### Locating the pressure at which Sr2HfSnO6 (C2/m) attains a target lattice parameter c

This search seeks the pressure for which Sr2HfSnO6 (C2/m) has a lattice parameter c of 5.811 Å, with a tolerance of 0.002 Å. Each run is a PBE calculation performed in VASP. Calculations are available only at the following settings: 0, 1.5, 3 and 4.5 GPa.

The initial setting is 4.5 GPa. This gives 5.782 Å.

So far the value is too low. It is known that pressure usually shortens the lattice parameters. The search therefore moves to 3 GPa, and the result is 5.796 Å.

A linear estimate from the last two runs places the target near 1.4 GPa. The closest setting available is 1.5 GPa, which yields 5.811 Å.

The result lies within the tolerance, so the search is concluded.